To find the pressure that gives ZnS (wurtzite) a longitudinal speed of sound of 5.646 km/s (within 0.030 km/s), we ran a series of PBEsol calculations in Quantum ESPRESSO. For this question, the choice is limited to 0, 4, 8 and 16 GPa, since those are the only settings at which runs are possible.

The first run, at 8 GPa, gives 5.813 km/s. That is too high, and a single run does not tell us which way to move. A second run at 0 GPa gives 5.430 km/s.

Drawing a straight line through the last two results, the target falls at about 4.5 GPa. The nearest setting we can use is 4 GPa. It gives 5.646 km/s. That meets the target within the tolerance, which ends the search after three runs.